Here is how I found the pressure at which SiGe5 (P3m1) has a lattice parameter c of 9.8817 Å, to within 0.0040 Å. All runs were done with PBE in VASP 6.6.1. The settings open to us are 0, 0.5, 1 and 1.5 GPa, and no other values can be run.

My starting point was 0 GPa, and the result there was 9.9087 Å. The value so far was too high, and since pressure usually shortens the lattice parameters, the next setting had to lie on the side that corrects this. I chose 0.5 GPa, which gave 9.8799 Å. Since this lies within the tolerance, the search was complete after two runs.